The target is a maximum zone-centre phonon frequency without LO shift of 731 cm⁻¹, within 20 cm⁻¹, and the candidates are 12 crystals of two elements. Calculations with SevenNet-0+D3(BJ) in SevenNet 0.13.0 are run for one candidate after another. For each candidate, the mean nearest-neighbour distance is already known from previous calculations and is listed below.

| candidate | mean nearest-neighbour distance (Å) |
|---|---|
| CdSe (wurtzite) | 2.6536 |
| Zr3N4 (I-43d) | 2.0837 |
| InSe (P-6m2) | 2.6634 |
| Al2O3 (R-3c) | 1.8630 |
| InP (zinc blende) | 2.5501 |
| InS (P-6m2) | 2.5306 |
| Sb2Se3 (Pnma) | 2.7132 |
| Ca2Si (Pnma) | 3.0024 |
| GaSe (C2/m) | 2.4461 |
| MoO2 (R3m) | 2.0552 |
| InSe (P6_3/mmc) | 2.6641 |
| TiO2 (I4_1/amd) | 1.9414 |

For crystals of two elements, earlier results indicate that the maximum zone-centre phonon frequency without LO shift is mostly lower where the mean nearest-neighbour distance is larger. The search uses this to decide which candidate to try.

Starting with InSe (P-6m2), the calculated maximum zone-centre phonon frequency without LO shift is 235 cm⁻¹.

To bring the value up, the next candidate should have a smaller mean nearest-neighbour distance. The choice is Al2O3, at 1.8630 Å, which gives 737 cm⁻¹.

With this result inside the tolerance, the crystal is identified, and the workflow stops after two runs.